# BiSbTe3 (R3m): determination of the strain along [1-100] under uniaxial stress that yields a specified volume per atom

The target is a volume per atom of 32.41 Å³ ± 0.01 Å³ for BiSbTe3 (R3m). The strain along [1-100] under uniaxial stress is varied, and each setting is evaluated with PBE+D3(BJ) in GPAW 26.7.0. Of all conceivable settings, runs are possible only at 0, +0.75, +1.5 and +2.25 %.

Starting at 0 % gave 32.32 Å³. As the result is too low and stretching a crystal usually gives it more volume, the search was moved accordingly. With +0.75 %, 32.41 Å³ was obtained. The target of 32.41 Å³ is thereby met within the tolerance, and the search was stopped.